This search finds the strain along [1-100] under uniaxial stress that brings the minimum direct gap of AlGaIn2O6 (R3) to 1.86 eV, with a tolerance of 0.01 eV. All runs were done with PBE in VASP. For this question, the choice is limited to -2.4, -1.2, 0, +1.2 and +2.4 %, since those are the only settings at which runs are possible.

Run 1 is at 0 % and yields 1.97 eV. Too high. One run is not enough to know which way to go, so the next run is at -2.4 %. It gives 2.00 eV. Since the last step went the wrong way, we go to the other side, to +1.2 %, and get 1.92 eV. The last step went the right way but not far enough. Going further, to +2.4 %, gives 1.86 eV. That meets the target within the tolerance, which ends the search after four runs.